Among 9 crystals that contain tin, a crystal with a formation energy of -0.415 eV/atom, within 0.070 eV/atom, was sought by calculating the formation energy of one candidate after another with HSE06 in VASP. The candidates and their mean nearest-neighbour distance, as known from earlier calculations, are set out below.

| candidate | structure | mean nearest-neighbour distance (Å) |
|---|---|---|
| CaSn3Se4 | Pm-3m | 2.999 |
| CdCu2SnSe2S2 | C2 | 2.401 |
| Zn2SnO4 | Cmmm | 1.965 |
| ZrSn3O8 | Immm | 2.065 |
| Cu2HgSnSe2S2 | Fmm2 | 2.411 |
| ZnSnP2 | I-42d | 2.427 |
| SiSnPb2P4 | I-4 | 2.450 |
| SnSiO4 | R3m | 1.697 |
| MgAg2SnTe4 | Aem2 | 2.774 |

For crystals that contain tin, earlier calculations indicate that the formation energy is mostly higher where the mean nearest-neighbour distance is larger. The search made use of this. A calculation for SnSiO4, the first candidate, yields -2.117 eV/atom. As the value is below the target, ZnSnP2 is chosen next for its larger mean nearest-neighbour distance of 2.427 Å, and it gives -0.250 eV/atom. A straight line through the last two results puts the target at a mean nearest-neighbour distance of about 2.362 Å. Of the remaining candidates, CdCu2SnSe2S2 comes closest with 2.401 Å, and it gives -0.507 eV/atom. This is too low, so a crystal with a larger mean nearest-neighbour distance is taken next: Cu2HgSnSe2S2, with a mean nearest-neighbour distance of 2.411 Å. It gives -0.388 eV/atom. This crystal is therefore the one that was sought, and the search ended there.